Question: which of the 9 crystals of the CsCl type has an elastic constant C12 of 59.20 GPa, within 7.00 GPa? I calculate the elastic constant C12 with PBE in SIESTA 5.4.2, one candidate at a time. I collect the mean nearest-neighbour distance of each candidate from earlier calculations in the table below.

| candidate | mean nearest-neighbour distance (Å) |
|---|---|
| TiCo | 2.5828 |
| HfPt | 2.8859 |
| HfOs | 2.8258 |
| CsF | 3.1378 |
| SrCd | 3.4948 |
| TiPt | 2.7504 |
| MgAg | 2.8930 |
| CsAu | 3.7507 |
| AlPd | 2.6621 |

For crystals of the CsCl type, earlier results suggest that the elastic constant C12 is mostly lower where the mean nearest-neighbour distance is larger. I pick candidates on that basis.

The first crystal I calculate is SrCd, with an elastic constant C12 of 20.31 GPa. The result is too low. Next is CsF, with a mean nearest-neighbour distance of 3.1378 Å, which is smaller. It gives 7.20 GPa. Against the rule of thumb, CsF takes me further from the target. The mean nearest-neighbour distance alone does not decide it, and I go on. Since the value is too low, I pick HfPt, whose mean nearest-neighbour distance is smaller at 2.8859 Å. Result: 173.49 GPa. Too high, so next a crystal with a larger mean nearest-neighbour distance: MgAg, at 2.8930 Å. It gives 56.02 GPa. This crystal meets the target of 59.20 GPa, and the search is over.